At which number of layers does GaSe (P6_3/mmc) have an electron affinity of 4.33 eV? A deviation of up to 0.02 eV is accepted. The search uses LDA calculations run in CP2K. Before these calculations, all structures were relaxed with PBE+D3(BJ). No runs can be made at settings other than 1, 2, 3 and 4 layers.

The search starts at 1 layer. The result is 4.03 eV. Step one took the extreme setting. The value came out too low. This leaves settings on a single side. 3 layers is chosen next. The result is 4.30 eV. The target is still ahead in the same direction. The run at 4 layers gives 4.34 eV. The tolerance is met. The search concludes with three runs in total.